## Adjustment of the minimum direct gap of MgSiAs2 (I-42d) by variation of the pressure

Sought is the pressure at which MgSiAs2 (I-42d) has a minimum direct gap of 1.03 eV (within 0.01 eV). Calculations with PBEsol in VASP are used for this. The runs are restricted to 0, 0.5, 1 and 2 GPa.

The first run is made at 0 GPa, and 1.06 eV is obtained. Too high a value was returned by the first run, made at an extreme setting. This left settings on a single side, of which 1 GPa was taken next. It gave 1.00 eV. About 0.50 GPa is obtained as a linear estimate from the last two runs. 0.5 GPa is the nearest setting available, and 1.03 eV is found there. This result is accepted, as it falls within the tolerance of the target. The search required three runs.

The runs are summarised below in the order in which they were made.

| pressure (GPa) | minimum direct gap (eV) |
|---|---|
| 0 | 1.06 |
| 1 | 1.00 |
| 0.5 | 1.03 |